# The biaxial strain in the (100) plane that gives CoNiGe2 (Pmc2_1) a chosen volume per atom

This entry finds the biaxial strain in the (100) plane at which the volume per atom of CoNiGe2 (Pmc2_1) reaches 13.59 Å³, within 0.01 Å³. Calculations with PBE in the unnamed plane-wave code supply each value. Only the settings -2, -1, 0, +1 and +2 % are available for this search.

The initial setting is −2 %, and the result is 13.32 Å³. So far the result is too low, and stretching a crystal usually gives it more volume. The next run therefore uses 0 % and yields 13.49 Å³. A straight line through the last two runs reaches the target at about +1.2 %. The nearest available setting is +1 %, and it gives 13.55 Å³. The last two runs, joined by a straight line, point to about +1.7 %. The search takes +2 %, the nearest available, and obtains 13.59 Å³. The value falls within the tolerance of the target, which ends the search.